**Finding the biaxial strain in the (0001) plane at which ZrHf4CN4 (R3m) reaches a target volume per atom**

We want the biaxial strain in the (0001) plane at which ZrHf4CN4 (R3m) has a volume per atom of 12.09 Å³, give or take 0.03 Å³. To find it we run PBE calculations with VASP 6.6.1. What we have to work with is a fixed set of settings, namely -2, -1, 0, +1 and +2 %.

We start at +2 %, which gives 12.25 Å³.

What we have so far is too high. Physics helps here: stretching a crystal usually gives it more volume. Following that, the next setting is +1 %, and it gives 12.09 Å³.

This lands close enough to 12.09 Å³, so we are done after two runs.